To find the strain along [010] under uniaxial stress that gives Ba3ZrTi2O9 (Pmm2) a volume per atom of 14.004 Å³ (within 0.004 Å³), I ran a series of PET-OMat-S calculations in UPET. Only the following settings can be run: -2.4, -1.6, -0.8 and 0 %.

A first run at 0 % comes out at 14.095 Å³.

The value so far is too high. Since stretching a crystal usually gives it more volume, the next setting to try is -1.6 %, which gives 14.029 Å³.

From a straight line through the two most recent results, the target should be at about -2.21 %. The run at -2.4 %, as close as possible to that, gives 14.007 Å³.

This result is close enough to 14.004 Å³, and the search ends after three runs.

The full list of runs, in the order they were carried out, is below.

| strain (%) | volume per atom (Å³) |
|---|---|
| 0 | 14.095 |
| -1.6 | 14.029 |
| -2.4 | 14.007 |